Calculations with PBEsol, carried out in VASP 6.6.1, were used to determine the biaxial strain in the (0001) plane at which the minimum direct gap of NaBeSb (P6_3/mmc) equals 1.42 eV within 0.01 eV. Calculations are available only at the following settings: -2.4, -1.6, -0.8 and 0 %.

The search begins at -0.8 %, where the result is 1.52 eV.
The result lies above the target. To establish the direction, a second calculation is performed at 0 %, which yields 1.55 eV.
The last step moved away from the target, so the next run is made on the other side, at -1.6 %. It gives 1.42 eV.
This is within the tolerance, and the search ends here.